At which strain along [010] under uniaxial stress does the transverse strain of TiTaAl2 (C2/m) reach −0.3 %, within 0.1 %? Calculations with LDA in the unnamed plane-wave code should answer this. Keep in mind that runs are restricted to -1.5, -0.75, +0.75 and +1.5 %.

A first run at −1.5 % comes out at 0.7 %.

So far the result is too high. We know that a crystal that is stretched in one direction usually shrinks across it. That points to +0.75 %, which gives −0.3 %.

That matches −0.3 % within the tolerance, so no more runs are needed.